BaSrCd4As4 (P-3m1): the pressure required for a specified volume per atom

Calculations with PET-OMat-S+D3(BJ) in UPET were used to establish the pressure at which BaSrCd4As4 (P-3m1) attained a volume per atom of 25.96 Å³, with a tolerance of 0.05 Å³. The grid of settings comprised 0, 0.5, 1 and 2 GPa only.

At 2 GPa, the initial calculation yielded 25.25 Å³. The run so far had given a value that was too low. The next setting, 0.5 GPa, was taken on the side indicated because pressure lowers the volume per atom. It yielded 25.93 Å³. This lay close enough to the target of 25.96 Å³, and the search stopped after two runs.